Band gap of ZnSe (wurtzite) as a function of share of Zn replaced by Mg

Aim: find the share of Zn replaced by Mg at which ZnSe (wurtzite) has a band gap of 3.5 eV, within 0.1 eV. Method: HSE06@PBE, run in GPAW. Before these calculations, each structure was relaxed using PBEsol. Calculations are limited to 0, 25, 50, 75 and 100 %.

First run at 25 %: the result is 2.5 eV. The value is below the target. With only one run the direction is unclear, so 0 % is tried next, giving 2.4 eV. The last step went the wrong way. Next is 75 %, on the other side, which gives 3.1 eV. Closer, but not there yet. Going on to 100 % gives 3.6 eV. This is close enough, and the search ends.